# Finding the biaxial strain in the (0001) plane that gives AlInS3 (R3c) a chosen density

For AlInS3 (R3c), we look for the biaxial strain in the (0001) plane at which the density comes to 3.890 g/cm³, within 0.007 g/cm³. Each run is a calculation with MACE-MPA-0 in MACE. Calculations are available only at the following settings: -1, 0, +1 and +2 %.

A first run at +1 % yields 3.934 g/cm³. The value so far is too high. Since stretching a crystal usually lowers its density, the next setting should lie on the side this indicates, so we try +2 %. It gives 3.886 g/cm³. The search therefore ends after two runs, since the result is within the tolerance. If we interpolate between the runs, exactly 3.890 g/cm³ corresponds to about +1.92 %.